The question here is at which biaxial strain in the (001) plane the strain normal to the plane of Y2TaNbO8 (C2) comes within 0.200 % of 0.810 %. I answered it with PBEsol calculations in VASP. The answer has to come from runs at -2, -1, +1 and +2 %, as I cannot run at any other setting.

At +1 %, the first run gives -0.858 %. So far the value is too low. Since a crystal that is stretched in a plane usually gets thinner across it, I moved to -2 %, which gives 1.836 %. A straight line through the last two runs reaches the target at about -0.9 %. The nearest setting available is -1 %, which gives 0.899 %. This is within the tolerance, so I ended the search here.